Picking from crystals that contain ruthenium by density of states near the Fermi level

Among 13 crystals that contain ruthenium I want to find one with a density of states near the Fermi level of 0.90 states/eV per atom, within 0.03 states/eV per atom. The density of states near the Fermi level is computed with TPSS in VASP for one candidate after another. These values rest on structures that had already been relaxed, using r2SCAN rather than the present method.

For every candidate the mean atomic mass is known in advance, as the following table shows.

| candidate | structure | mean atomic mass (u) |
|---|---|---|
| KLaRu2O6 | Imm2 | 48 |
| RuO2 | rutile | 44 |
| RuMo | P-3m1 | 99 |
| Sr2ZrRuO6 | I4/m | 46 |
| ZrRu3N4 | Cmmm | 56 |
| CoNiRuSi6 | I4mm | 43 |
| NaLaRu2O6 | Imm2 | 46 |
| RuWN | P4/nmm | 100 |
| NiCuRu | Imm2 | 74 |
| Ni2Ru2SiGe3 | Pm | 71 |
| TaRu | P4/mmm | 141 |
| Nb2RuN3 | P-3m1 | 55 |
| NbRuO4 | Cmmm | 43 |

Among crystals that contain ruthenium, a higher mean atomic mass has mostly gone with a higher density of states near the Fermi level in earlier results, so I let that steer the search. For NiCuRu, the first candidate, I find 1.47 states/eV per atom. The result is too high. The next candidate should have a lower mean atomic mass, so I take CoNiRuSi6, with 43 u, and obtain 0.36 states/eV per atom. Drawing a straight line through the two latest points, I expect the target at a mean atomic mass of about 58 u. I take ZrRu3N4, at 56 u, the nearest one left, and obtain 0.91 states/eV per atom. This is near enough to 0.90 states/eV per atom, and I take this crystal as the one sought.